For YB2 (P6/mmm), a Poisson's ratio of 0.1666 is targeted, with a tolerance of 0.0010. The pressure is varied, and each setting is calculated with PBEsol in VASP. The calculations are available only at the following settings: 0, 4, 8 and 12 GPa.

A first calculation is made at 4 GPa. It yields 0.1531. Since the value is too low and one run gives no direction, the next run is at 0 GPa. It yields 0.1442. The change led away from the target. Reversing direction, the next run is at 8 GPa. It gives 0.1608. The last two runs suggest, by a linear estimate, a setting of about 10.8 GPa. The closest available one is 12 GPa. It gives 0.1669. This result lies within the tolerance, so the search ends here.